Calculations with r2SCAN in the unnamed plane-wave code were used to find the share of As replaced by P at which InAs (zinc blende) has a maximum zone-centre vibration frequency of 315.78 cm⁻¹, within 3.00 cm⁻¹. Calculations are restricted to the settings 0, 25, 50, 75 and 100 %, and no others can be run.

At 50 %, the first run gave 308.63 cm⁻¹. Too low a value was obtained, and one run does not show which way to go. A second run at 75 % gave 315.37 cm⁻¹. This agrees with the target of 315.78 cm⁻¹ within the tolerance. In total, two runs were made.